A search was made for the biaxial strain in the (001) plane at which the volume per atom of SiGeSn2 (P-4m2) equals 28.648 Å³ to within 0.050 Å³, using SevenNet-l3i5 as implemented in SevenNet. Only the settings 0, +1.2, +2.4 and +3.6 % can be examined, as the runs are restricted to these values.

A first run at 0 % produces 28.024 Å³. Because stretching a crystal usually gives it more volume, a result that is too low points to the side of the range where +2.4 % lies, and the run at that setting gave 28.641 Å³. This is close enough to the target of 28.648 Å³, and the search ended after two runs.